# Finding a suitable minimum direct gap among crystals that contain sulfur

In this example we search 13 crystals that contain sulfur for one with a minimum direct gap of 2.72 eV, within 0.09 eV. Each candidate's minimum direct gap is calculated in turn with HSE06 in VASP. The crystal structures used here had already been relaxed with LDA, which is a different method. The table below lists the mean atomic mass of each candidate, which is already known.

| candidate | structure | mean atomic mass (u) |
|---|---|---|
| Cd4Se3S | Cm | 89.8 |
| ZrTiCd2S2O4 | I4mm | 49.2 |
| CdHgS2 | P-4m2 | 94.3 |
| ZnCdHgS3 | Imm2 | 79.1 |
| In2CS | P3m1 | 68.4 |
| CeSO | half-Heusler | 62.7 |
| FeS2 | Pnnm | 40.0 |
| CdZnS2 | P-4m2 | 60.5 |
| ZrTiSn2S2O4 | I4mm | 50.5 |
| GeS2 | P3_221 | 45.6 |
| LiBS2 | P3m1 | 20.5 |
| Ge5Te4S | Cm | 90.6 |
| Ge4Te2SeS | C2/m | 82.1 |

Earlier results for crystals that contain sulfur show that those with a higher mean atomic mass mostly have a smaller minimum direct gap. We use this to guide our choice.

The first candidate is Ge5Te4S. Its minimum direct gap comes out as 0.61 eV. The result is below the target, so the next candidate should have a lower mean atomic mass. We choose FeS2, with 40.0 u, and get 2.73 eV. That falls within the tolerance, so the search among the crystals is complete.